PET-MAD-S 1.6 calculations in UPET 0.3.1 are used to identify, among 13 crystals of space group P-3m1, a crystal whose maximum zone-centre phonon frequency without LO shift equals 577.95 cm⁻¹ within 20.00 cm⁻¹. One candidate is calculated at a time.

Earlier calculations provide the mean nearest-neighbour distance of every candidate, and these values are collected below.

<table>
<tr><th>candidate</th><th>mean nearest-neighbour distance (Å)</th></tr>
<tr><td>YIn2N3</td><td>2.3570</td></tr>
<tr><td>RhRu</td><td>2.6398</td></tr>
<tr><td>TiNb2C3</td><td>2.2119</td></tr>
<tr><td>BaCa2Sb2</td><td>3.2441</td></tr>
<tr><td>PtRh</td><td>2.6888</td></tr>
<tr><td>Lu2GaInSe6</td><td>2.7260</td></tr>
<tr><td>Mg3Bi2</td><td>2.9559</td></tr>
<tr><td>ZnIr2Si2</td><td>2.4039</td></tr>
<tr><td>AlCu2Pt</td><td>2.5841</td></tr>
<tr><td>Al2GaInSe6</td><td>2.5285</td></tr>
<tr><td>InAuSn2</td><td>2.8844</td></tr>
<tr><td>MgZnO2</td><td>2.1104</td></tr>
<tr><td>Pd2Pb3</td><td>2.9295</td></tr>
</table>

In previous results for crystals of space group P-3m1, the mean nearest-neighbour distance and the maximum zone-centre phonon frequency without LO shift tend to move in opposite directions, so a larger mean nearest-neighbour distance is taken to indicate a lower maximum zone-centre phonon frequency without LO shift when candidates are selected.

1. The search begins with InAuSn2, for which a maximum zone-centre phonon frequency without LO shift of 137.92 cm⁻¹ is calculated.
2. Since this result is too low, a crystal with a smaller mean nearest-neighbour distance is selected next: MgZnO2, with 2.1104 Å, which gives 669.84 cm⁻¹.
3. A linear estimate from the last two results puts the target near a mean nearest-neighbour distance of 2.2441 Å. The nearest remaining candidate, TiNb2C3, with 2.2119 Å, yields 584.55 cm⁻¹.

This crystal is therefore the one sought, and the search was ended after three runs.